# Screening crystals that contain nitrogen for a target density

Calculations with revPBE+D3(BJ), performed in VASP for one candidate at a time, are used to find which of 12 crystals that contain nitrogen has a density of 13.84 g/cm³ to within 0.50 g/cm³.

As a basis for the selection, the table lists the previously known mean atomic mass of each candidate.

```
candidate          mean atomic mass (u)
GaN (rock salt)                   41.87
TaN (NiAs type)                   97.48
AlN (wurtzite)                    20.49
TiN (rock salt)                   30.94
Ta2N (CdI2 type)                 125.30
AlN (zinc blende)                 20.49
BN (R3m)                          12.41
GaN (zinc blende)                 41.87
BN (wurtzite)                     12.41
BN (P6_3/mmc)                     12.41
TaN (P-62m)                       97.48
HfN (rock salt)                   96.25
```

For crystals that contain nitrogen, earlier results indicate that the density is mostly higher where the mean atomic mass is higher. This trend is used to choose the next candidate.

1. The first candidate is GaN (rock salt), with a calculated density of 7.36 g/cm³.
2. As the result falls short of the target, the next candidate should have a higher mean atomic mass. HfN, at 96.25 u, is chosen and yields 14.08 g/cm³.

This crystal therefore meets the target of 13.84 g/cm³, and the search concludes after two runs.